Target: an effective electron mass of 0.396 mₑ, within 0.010 mₑ, for one of 14 crystals that contain aluminium. Calculations are done one at a time with revTPSS in VASP. Each candidate already has a calculated minimum direct gap. These are:

| candidate | minimum direct gap (eV) |
|---|---|
| LaYAl2O6 (P-3m1) | 3.692 |
| Al3AsP2 (P3m1) | 2.524 |
| LaYAl2O6 (Imm2) | 4.097 |
| Al3B2As3P2 (Imm2) | 0.491 |
| GaAlSb2 (R3m) | 0.591 |
| InAlSb2 (P-4m2) | 0.709 |
| AlIn4P5 (I-4m2) | 1.069 |
| Al3InO6 (R3) | 3.668 |
| LaScAl2O6 (P-3m1) | 3.929 |
| Y2ScAlN4 (P-42m) | 0.812 |
| YAlGaN3 (Imm2) | 1.448 |
| ScAlGa2O6 (R3) | 3.751 |
| Y2AlGa3N6 (Cm) | 1.779 |
| Al3Sb2As (P3m1) | 0.623 |

Earlier results for crystals that contain aluminium show that those with a larger minimum direct gap mostly have a larger effective electron mass. This guides the choice.

Starting with GaAlSb2, the effective electron mass comes out at 0.046 mₑ.

To bring the value up, Al3InO6 is chosen (minimum direct gap 3.668 eV, larger). Result: 0.344 mₑ.

The result is below target. Next comes LaYAl2O6 (Imm2), whose minimum direct gap is larger at 4.097 eV, and it gives 0.719 mₑ.

On a linear estimate, the required minimum direct gap is about 3.727 eV. The nearest remaining crystal, ScAlGa2O6 with 3.751 eV, gives 0.347 mₑ.

The result lies below the target. The next candidate therefore has a larger minimum direct gap: LaScAl2O6, at 3.929 eV, which gives 0.392 mₑ.

This is the crystal that was looked for, so the search stops here.